This entry follows a search through 13 crystals of space group R-3m for a density of states at the Fermi level of 0.168 states/eV per atom, within 0.020 states/eV per atom. Each candidate is calculated in turn with PBE, using the unnamed code. Here is the mean nearest-neighbour distance for each candidate, taken from earlier calculations.

```
candidate  mean nearest-neighbour distance (Å)
MgPb                                     3.199
GeSn                                     2.662
InAg3O2                                  2.139
FeCuSi4                                  2.314
CoCuSi4                                  2.329
Al2Ga3Co5                                2.474
NiCuSi4                                  2.380
MnW                                      2.650
CuPdSi4                                  2.450
InPb                                     3.473
TlPb                                     3.538
ScNbC2                                   2.255
CoNiSi4                                  2.311
```

The choice is guided by earlier results for crystals of space group R-3m, where the density of states at the Fermi level is mostly higher when the mean nearest-neighbour distance is larger.

1. A first calculation for InAg3O2 gives a density of states at the Fermi level of 0.081 states/eV per atom.
2. Since that is too low, we pick CoNiSi4, whose mean nearest-neighbour distance is larger at 2.311 Å. Its result is 0.198 states/eV per atom.
3. A linear estimate from the last two results points to a mean nearest-neighbour distance of about 2.267 Å. The closest remaining candidate is ScNbC2, at 2.255 Å, and it gives 0.157 states/eV per atom.

That matches the target of 0.168 states/eV per atom, so the search ends here.